Which of 12 crystals of three elements has a shear modulus of 17 GPa, within 3 GPa? The shear modulus is calculated with PET-OMAD-S in UPET, one candidate at a time.

Previous calculations have established the mean nearest-neighbour distance of all the candidates, which are summarised in the table below.

| candidate | mean nearest-neighbour distance (Å) |
|---|---|
| Tl2SnSe3 (P-1) | 2.734 |
| NbWO5 (Pmc2_1) | 1.839 |
| La2CdPb (Amm2) | 3.165 |
| GaIn2Sb3 (I-4m2) | 2.743 |
| PdSeS (Pca2_1) | 2.275 |
| Ti3Ta2Al11 (P4mm) | 2.748 |
| Li4IBr3 (Pm-3m) | 2.779 |
| AlBN2 (P-4m2) | 1.693 |
| In4BiP3 (P-43m) | 2.611 |
| NbVO5 (Cc) | 1.773 |
| Cu3Ag3Sn2 (Pmm2) | 2.745 |
| AlB5P6 (Cm) | 1.987 |

For crystals of three elements, earlier work suggests a general tendency: where the mean nearest-neighbour distance is larger, the shear modulus is mostly lower. The search makes use of this.

1. Calculated first, In4BiP3 has a shear modulus of 23 GPa.
2. The last result lies above the target, which points to a crystal with a larger mean nearest-neighbour distance. GaIn2Sb3, at 2.743 Å, produces 22 GPa.
3. With the value above the target, Li4IBr3 is chosen for its larger mean nearest-neighbour distance of 2.779 Å. Its result is 17 GPa.

The result identifies this crystal as the one sought, which concludes the search.